### CaTiO3 (I4/mcm): setting the maximum zone-centre phonon frequency without LO shift by strain along [110] under uniaxial stress

At which strain along [110] under uniaxial stress does CaTiO3 (I4/mcm) reach a maximum zone-centre phonon frequency without LO shift of 842.83 cm⁻¹, to within 0.60 cm⁻¹? This is settled by r2SCAN calculations run in the unnamed code. Of all possible settings, only -1.5, -0.75, 0, +0.75 and +1.5 % can be used in a run.

First run at −0.75 %: 846.35 cm⁻¹.

That is too high, and one run does not show which way to move, so a second run goes at 0 %. It gives 843.20 cm⁻¹.

That is within tolerance, so the search stops here.